Matching a target phonon-limited resistivity at 300 K in Ti2AlN (P6_3/mmc) by varying the biaxial strain in the (0001) plane

The biaxial strain in the (0001) plane is sought at which the phonon-limited resistivity at 300 K of Ti2AlN (P6_3/mmc) reaches 16.8 μΩ cm, within 0.1 μΩ cm. This is answered by calculations with PBEsol in the unnamed plane-wave code. Only the settings -2.4, -1.2, 0, +1.2 and +2.4 % are available for runs.

The starting point is 0 %. There, 18.1 μΩ cm is found. This result is too high. To find the direction, a second run is needed. At +1.2 %, it gives 18.5 μΩ cm.

The last step went the wrong way. So the next run is made on the other side, at -2.4 %. It gives 16.5 μΩ cm. The target lies between the results at -2.4 % and 0 %. So -1.2 % is tried next, between them. It gives 17.0 μΩ cm. The target of 16.8 μΩ cm is bracketed by -2.4 % and -1.2 %. These settings are neighbours, so nothing lies between them. Neither result is within the tolerance. -1.2 % gives the closest value, 17.0 μΩ cm. The estimate from a straight line between the two is about -1.7 %.